# Search over biaxial strain in the (0001) plane for a target volume per atom in In3AsP2 (P3m1)

Using VASP with PBE+D3, we locate the biaxial strain in the (0001) plane at which In3AsP2 (P3m1) reaches a volume per atom of 27.32 Å³ to within 0.08 Å³. The available settings are limited to -2, -1, 0, +1 and +2 %.

We start at +2 % and obtain 27.69 Å³.

We know that stretching a crystal usually gives it more volume. As the present value is too high, the search continues with +1 % and obtains 27.27 Å³. The search therefore ends after two runs, since the result falls within the tolerance.